Which biaxial strain in the (10-10) plane gives Hf3Al3C5 (P6_3/mmc) a mean nearest-neighbour distance of 2.121 Å, within 0.001 Å? This is found by calculation, with PBE in VASP. No setting other than -1, 0, +1 and +2 % can be run.

The first run, at 0 %, gives 2.134 Å.

So far the result is too high. It is known that stretching a crystal usually moves its atoms apart. The search therefore moves to −1 %, which gives 2.121 Å. That meets the target of 2.121 Å within the tolerance, so no further runs are needed.